Our goal here is a lattice parameter c of 9.055 Å for InCu7O4 (C2/m), within 0.010 Å. We vary the share of O replaced by N and calculate each setting with r2SCAN in VASP 6.6.1. The settings we can actually compute are 0, 8.33, 12.5 and 25 %, and that is the full list.

Our first try is at 8.33 %, and it comes out at 9.028 Å. We need a higher value but can't tell the direction from one run, so we check 0 %. It gives 9.055 Å. At 0 % we get 9.055 Å, which meets the target of 9.055 Å, after two runs in all.